**Tuning the mean nearest-neighbour distance of Al4Co2WMo (Pmm2) by biaxial strain in the (001) plane**

The aim here is to find the biaxial strain in the (001) plane at which Al4Co2WMo (Pmm2) has a mean nearest-neighbour distance of 2.588 Å, to within 0.001 Å. The runs were done with PBE in VASP. Calculations are available only at the following settings: -1, -0.5, 0, +0.5 and +1 %.

Starting from +1 %, the first result is 2.596 Å. The value so far is too high. Since stretching a crystal usually moves its atoms apart, the next setting to try is +0.5 %, which gives 2.592 Å. A straight-line estimate through the last two runs lands at about 0.00 %. Since 0 % is the nearest available setting, that was run next, giving 2.589 Å. The search is finished: the result lies within the tolerance, reached in three runs.